# Locating the biaxial strain in the (0001) plane at which SiGeSn3 (R3m) attains a target density

This search seeks the biaxial strain in the (0001) plane for which SiGeSn3 (R3m) has a density of 5.062 g/cm³, with a tolerance of 0.010 g/cm³. Each run is a PET-OMat-S calculation performed in UPET. Calculations are available only at the following settings: -3, -2, -1 and 0 %.

The search begins at 0 %, where the result is 4.980 g/cm³.
So far the value is too low. It is known that stretching a crystal usually lowers its density. The search therefore moves to -1 %, and the result is 5.058 g/cm³.
With this result inside the tolerance, the search is complete after two runs.